Which of 11 crystals of three elements has a mean nearest-neighbour distance of 1.839 Å, within 0.040 Å? We calculate the mean nearest-neighbour distance with PBEsol in VASP 6.6.1, one candidate at a time. The table gives the known mean atomic mass of every candidate.

| candidate | mean atomic mass (u) |
|---|---|
| LiPF4 (P-43m) | 19 |
| Nb2Pb3O8 (C2) | 72 |
| WSnS5 (C2) | 66 |
| YNbPt2 (Amm2) | 143 |
| Fe3Co2Pt (P-3m1) | 80 |
| Ga2CO (R-3m) | 42 |
| Cu3Au3Sn2 (Amm2) | 127 |
| KInSn (half-Heusler) | 91 |
| Zn3WN4 (Pm) | 55 |
| La3Pt3Bi4 (I-43d) | 184 |
| Pt4SiGe (Pmn2_1) | 147 |

The choice is guided by earlier results for crystals of three elements, in which a higher mean atomic mass mostly goes with a larger mean nearest-neighbour distance.

We start with YNbPt2, which gives 2.756 Å.

Since the result is above the target, the next candidate should have a lower mean atomic mass. We choose Ga2CO (42 u), which gives 2.133 Å.

The value is too high. LiPF4, whose mean atomic mass is lower at 19 u, comes next and gives 1.849 Å.

This crystal therefore meets the target of 1.839 Å, and the search is complete.